### The biaxial strain in the (001) plane at which LaAlSi (I4_1md) reaches a target volume per atom

I looked for the biaxial strain in the (001) plane at which the volume per atom of LaAlSi (I4_1md) reaches 23.53 Å³, within 0.06 Å³, by calculating it with SevenNet-0 in SevenNet. Only -2.4, -1.2, 0, +1.2 and +2.4 % can be used as settings.

I started at +1.2 %, which gives 23.18 Å³. I found the value to be too low. As stretching a crystal usually gives it more volume, the next setting to try was +2.4 %, and it gave 23.50 Å³. The value is within the tolerance, so the search was complete after two runs.